I looked for the pressure at which the density of Mg2Co3Cu3C2 (P-4m2) hits 6.584 g/cm³ (tolerance 0.010 g/cm³), using PET-OMat-S in UPET. Runs are only available at 0, 2.5, 5 and 7.5 GPa.

First run at 0 GPa, result 6.388 g/cm³.
The value is too low, and since pressure raises the density, the next run uses 2.5 GPa. It gives 6.486 g/cm³.
Drawing a straight line through the last two results gives about 5.0 GPa. At 5 GPa, the closest setting, the result is 6.579 g/cm³.
Close enough to 6.584 g/cm³, so that ends the search after three runs.